Calculations with SevenNet-0 in SevenNet 0.13.0 are made, candidate by candidate, to find which of 14 crystals that contain indium reaches a formation energy of -0.7839 eV/atom within 0.1000 eV/atom.

Each candidate is listed below with its known mean atomic mass.

```
candidate    structure  mean atomic mass (u)
ScInN2              C2                 46.95
Na2In           I4/mcm                 53.60
YInSi2O7            C2                 33.81
ScInO3            C2/m                 41.55
In3Cu5           P-6m2                 82.77
InFe2Co4Pb        R-3m                 83.68
AlGaIn2Sb4        P3m1                101.67
Al2In2Sb2PN       P3m1                 71.51
ScAlIn2O6           R3                 39.76
AlIn2SbAs2        Imm2                 88.04
YAlInN3           P3m1                 45.45
Ga3InSbAs3        Amm2                 83.81
InCu2Sb         Pmn2_1                 90.92
InB2AsP2         I-4m2                 45.55
```

Among crystals that contain indium, a higher mean atomic mass has mostly gone with a higher formation energy in earlier results. The choice of candidate is guided by this.

The search starts with In3Cu5, which gives 0.0721 eV/atom. A lower mean atomic mass is sought because the last value is too high. The candidate Al2In2Sb2PN (71.51 u) is taken and gives -0.0866 eV/atom. As the last value lies above the target, ScInN2, with a lower mean atomic mass of 46.95 u, follows. It yields -0.8484 eV/atom. The crystal sought is thereby found, and no further candidates are examined.